# Screening crystals that contain ruthenium for a target density

Calculations with PBEsol in VASP 6.6.1 were run on one candidate at a time to find which of 10 crystals that contain ruthenium had a density of 9.23 g/cm³, within 0.30 g/cm³. Values of mean atomic mass, available in advance for all candidates, are listed here.

```
candidate,structure,mean atomic mass (u)
CsGaRu2O6,P4/mmm,50.1
NiRu3Si8,Pm-3m,48.9
Al3Ru4Si,Im-3m,64.2
Ni2RuSi6,P-3m1,43.0
CoRuSi4,R-3m,45.4
IrRu6,P-3m1,114.1
Co3Ir4Ru,P2,130.8
Co2PdRu2Si10,R3m,47.2
NiCu2Ru,I4/mmm,71.7
Co6RuW,P-6m2,79.8
```

In earlier results for crystals that contain ruthenium, a higher density was mostly found where the mean atomic mass was higher. This trend guided the search.

The first candidate was Co6RuW, with a density of 12.05 g/cm³.

The result was above the target, so the next candidate had a lower mean atomic mass. This was CsGaRu2O6 (50.1 u), which gave 6.43 g/cm³.

A straight line through the last two results gave about 64.9 u for the mean atomic mass at the target. The candidate left closest to this was Al3Ru4Si, at 64.2 u, and it gave 8.28 g/cm³.

The last two results, joined by a straight line, suggested a mean atomic mass of about 71.4 u. The next run was therefore for NiCu2Ru, at 71.7 u, and gave 10.10 g/cm³.

The search ended without a match. Based on the results so far and the rule that guided the search, the wanted crystal was expected to have a mean atomic mass between 64.2 u and 71.7 u, but none of the untried candidates fell in that range. The closest result was that of NiCu2Ru, at 10.10 g/cm³.